Which of 12 crystals of four elements has a mean nearest-neighbour distance of 2.669 Å, within 0.030 Å? The mean nearest-neighbour distance is calculated with PBEsol in VASP 6.6.1, one candidate at a time. The mean atomic mass is known for every candidate. It is given below:

\begin{tabular}{lrr}
\hline
candidate & structure & mean atomic mass (u) \\
\hline
Ba2ZrPbO6 & Fm-3m & 67 \\
ScAgSeO & I4\_1md & 62 \\
Mg5HgTeSe5 & P3m1 & 70 \\
ZrTi3Pd4Sn4 & P-43m & 95 \\
ScAl2GaO6 & Pmma & 26 \\
FeCo3Ni3Pd & P-4m2 & 64 \\
K2Na3CuSb2 & R3m & 57 \\
AlGa3PN3 & P3m1 & 39 \\
InNiPdSn & P3m1 & 100 \\
ZrTi2Ni2Si3 & Pm & 49 \\
ZrHfSn2O6 & P4/mmm & 60 \\
ZrHfGeSe6 & P3m1 & 91 \\
\hline
\end{tabular}

We rely on a trend seen in crystals of four elements. There, the mean nearest-neighbour distance is mostly larger when the mean atomic mass is higher. The trend applies only to crystals of four elements. ZrHfSn2O6 is calculated first and gives 2.220 Å. Since the result is too low, the next choice is ZrTi3Pd4Sn4, with a higher mean atomic mass of 95 u. The calculation gives 2.664 Å. Its result meets the target of 2.669 Å. This crystal is the answer.